Search among 10 films with (11-20) faces for an ionisation energy of 8.4 eV, tolerance 0.1 eV. Method: HSE06@PBE in GPAW, one candidate per run. Geometry relaxation was done with a different method, r2SCAN, before these calculations.

The table lists the band gap for each candidate, from earlier calculations.

| candidate | crystal structure | film | band gap (eV) |
|---|---|---|---|
| In3AsP2(11-20) | P3m1 | 4.2 Å | 2.3 |
| ZnHgSeS(11-20) | P3m1 | 4.1 Å | 3.0 |
| Si4GeSn(11-20) | P3m1 | 6.1 Å, H-capped | 2.1 |
| GaInP2(11-20) | P3m1 | 10.0 Å | 2.1 |
| AlGa2AsP2(11-20) | P3m1 | 3.9 Å | 2.7 |
| Zn2CdSeS2(11-20) | P3m1 | 3.9 Å | 3.5 |
| CdHClO(11-20) | P6_3mc | 7.3 Å | 4.6 |
| Mg2PCl(11-20) | P-6m2 | 9.0 Å | 2.7 |
| MgZnO2(11-20) | P-6m2 | 5.2 Å | 3.0 |
| InP(11-20) | wurtzite | 6.2 Å | 1.9 |

In earlier results for films with (11-20) faces, band gap and ionisation energy mostly rise together. A larger band gap points to a higher ionisation energy. The next candidate is picked on that basis. Run 1 is ZnHgSeS(11-20). The ionisation energy comes out at 6.7 eV. Too low. Next is a crystal with a larger band gap: CdHClO(11-20), at 4.6 eV. It gives 8.4 eV. The target was 8.4 eV. This crystal meets it, so the search stops.